This section looks for the biaxial strain in the (100) plane that gives HfNbPb2O6 (P4/mmm) a density of 9.30 g/cm³, within 0.01 g/cm³. All runs use PBEsol in VASP. Calculations are available only at 0, +0.75, +1.5 and +2.25 %.

The starting point is +1.5 %. There the value is 9.40 g/cm³. A result that is too high calls for a change of setting. The change is chosen because stretching a crystal usually lowers its density. +2.25 % is taken next. It yields 9.30 g/cm³. This is within the tolerance. The search ends here.